The task was to determine the biaxial strain in the (100) plane that brings the band gap of Cd4TeSeS2 (Amm2) to 0.78 eV within 0.02 eV. I used r2SCAN in VASP for this. Runs are possible only at the following settings: -1.6, -0.8, 0, +0.8 and +1.6 %.

A first run at 0 % gave a value of 0.75 eV. This value is too low. As one run does not show which way to go, I tried +1.6 % next, which gave 0.58 eV. The last step went the wrong way, so the next run was on the other side, at −0.8 %. It gave 0.83 eV. The target of 0.78 eV falls between the results for the neighbouring settings −0.8 % and 0 %. Since neither result is within the tolerance, no setting qualifies. The best available is 0 %, with 0.75 eV, and a linear estimate between the two results gives about −0.30 %.